Which pressure brings the lattice parameter c of ZrNb5N6 (Cmmm) to 4.3834 Å, within 0.0030 Å, was established by successive PET-MAD-S 1.6 calculations with UPET. Only the settings 0, 3, 6, 9 and 12 GPa can be examined, as the runs are restricted to these values.

The search begins at 0 GPa, where the value is 4.4276 Å. Because pressure usually shortens the lattice parameters, a result that is too high points to the side of the range where 3 GPa lies, and the run at that setting gave 4.4117 Å. A linear estimate based on the two most recent runs places the target near 8.3 GPa, so the next calculation is made at 9 GPa, the closest available setting. It yields 4.3825 Å. That result falls within the tolerance, which brought the search to an end.